### Worked example: finding the biaxial strain in the (001) plane at which Hf2VAlO8 (I-4) reaches a chosen band gap

Here is a search problem. For Hf2VAlO8 (I-4), at which biaxial strain in the (001) plane does the band gap come to 1.659 eV within 0.004 eV? The runs use PBE in CP2K. Keep in mind that results can be obtained for 0, +1.2, +2.4 and +3.6 % only, so those are the settings we can check.

As a starting point we take 0 %, which gives 1.686 eV. We began at one end of the range and got a value above the target. The search can only continue in one direction now. Trying +1.2 % gives 1.661 eV. That is within the tolerance of the target, so no further runs are needed.